**Which of the crystals that contain ruthenium has the required bulk modulus**

Target: a bulk modulus of 228.4 GPa, within 5.0 GPa. Candidates: 11 crystals that contain ruthenium. Method: MACE-MPA-0 in MACE, one crystal per run.

The table below lists the formation energy of each candidate, taken from earlier calculations.

<table>
<tr><th>candidate</th><th>structure</th><th>formation energy (eV/atom)</th></tr>
<tr><td>Al3CoNiRu</td><td>P4mm</td><td>-0.646</td></tr>
<tr><td>TiCo3Ru3Mo</td><td>P-4m2</td><td>-0.105</td></tr>
<tr><td>ZrTaNbRu3</td><td>P4mm</td><td>-0.379</td></tr>
<tr><td>Co3Ni2Ru5</td><td>Cmmm</td><td>0.185</td></tr>
<tr><td>MnNiRuGe</td><td>F-43m</td><td>-0.188</td></tr>
<tr><td>CoRu</td><td>C2/m</td><td>0.135</td></tr>
<tr><td>Ni3RuSiGe3</td><td>Pm</td><td>-0.355</td></tr>
<tr><td>Ni3Ru4</td><td>I4/mmm</td><td>0.118</td></tr>
<tr><td>V3Co2RuSi3</td><td>Imm2</td><td>-0.170</td></tr>
<tr><td>SrRu2PbO6</td><td>Amm2</td><td>-1.486</td></tr>
<tr><td>Ta3GaRu2</td><td>P4/mmm</td><td>-0.253</td></tr>
</table>

In earlier results for crystals that contain ruthenium, candidates with a higher formation energy mostly showed a higher bulk modulus. That trend guides the selection here. First up is Ni3Ru4, with a calculated bulk modulus of 244.5 GPa. To bring the value down toward the target, we try a lower formation energy. TiCo3Ru3Mo, at -0.105 eV/atom, gives 227.0 GPa. The calculation for TiCo3Ru3Mo gives 227.0 GPa, which meets the target. We stop here after two runs.